Using r2SCAN+D3(BJ) in VASP 6.6.1, I searched for the strain along [11-20] under uniaxial stress at which GeSiC2 (P-6m2) has a uniaxial stress of 1.907 GPa, with a tolerance of 0.400 GPa. For this part of the report, the only settings that could be modelled were -1, -0.5, +0.5 and +1 %.

I started at −0.5 %, which gives −2.262 GPa. It is known that more stretching needs more tensile stress. As the result up to this point was too low, this pointed towards +1 %, which gave 4.359 GPa. The last two runs, joined by a straight line, point to about +0.44 %. At +0.5 %, the closest setting to that, the value is 2.178 GPa. This lies close enough to the target of 1.907 GPa, and the search was therefore stopped after three runs.